We have 12 crystals of four elements and want one whose effective hole mass is 0.49 mₑ, give or take 0.07 mₑ. The effective hole mass is calculated with VASP at the PBEsol level, one crystal at a time. Here is the band gap of each candidate, as found in earlier calculations.

| candidate | band gap (eV) |
|---|---|
| MgCu2SnS4 (I-4) | 0.34 |
| HfTi2SiO8 (Pmmm) | 1.30 |
| ZrSiGe4N8 (R3m) | 1.82 |
| MgCdSnS3 (P3m1) | 0.52 |
| VAgSeO5 (Pbcm) | 0.39 |
| LaHfNO2 (I2_12_12_1) | 2.39 |
| Li2TaVS6 (R3) | 0.36 |
| SrBiIO2 (Cmcm) | 2.75 |
| ScAl2GaSe6 (R3) | 0.73 |
| YSc3B4O12 (R32) | 4.57 |
| Tl2Ag2SnS4 (Ibam) | 0.97 |
| Al4Ag3AuO8 (Imm2) | 0.90 |

Earlier results for crystals of four elements show that those with a larger band gap mostly have a larger effective hole mass. We use this to guide our choice.

1. We begin with MgCu2SnS4, which gives an effective hole mass of 0.27 mₑ.
2. Too low. Following the rule of thumb, we move to a larger band gap and try MgCdSnS3 (0.52 eV), which gives 0.53 mₑ.

This lies within the tolerance, so we have found our crystal after two runs.